We determine the share of Zr replaced by V at which the lattice parameter a of ZrB2 (P6/mmm) reaches 3.03 Å to within 0.01 Å, using PET-OMAD-S calculations in UPET. The search is restricted to the discrete settings 0, 33.3, 66.7 and 100 %.

At 0 %, the first run returns 3.16 Å.

With the extreme setting yielding an excessive value in the first run, the remaining candidates all lie on a single side. The subsequent calculation at 66.7 % returns 3.04 Å. The target is reproduced within the tolerance, and the search terminates at this point.